At which strain along [100] under uniaxial stress does the mean nearest-neighbour distance of ZrTiCN (P4/mmm) reach 2.221 Å, within 0.001 Å? Calculations with revTPSS in VASP 6.6.1 answer this. Calculations can only be carried out at the following settings: -1.5, 0, +1.5 and +3 %.

The search begins with a run at 0 %, which gives 2.218 Å.

This is too low, and a single run does not show which way to go, so a second run is made at +3 %. It gives 2.209 Å.

A straight line through the last two runs reaches the target at about -1.0 %. The nearest available setting is -1.5 %, which gives 2.221 Å.

This meets the target of 2.221 Å within the tolerance, and the search ends.